## Search for the biaxial strain in the (001) plane at which Si (diamond) reaches a target mean nearest-neighbour distance

Runs with PBEsol in Quantum ESPRESSO determine at which biaxial strain in the (001) plane the mean nearest-neighbour distance of Si (diamond) comes to 2.345 Å, within 0.001 Å. Calculations can be run at -2.4, -1.6, -0.8 and 0 % only.

First run at 0 %: 2.352 Å. So far the result is too high, and because stretching a crystal usually moves its atoms apart, the search moves to −0.8 %: 2.345 Å. The result is within the tolerance, and the search stops.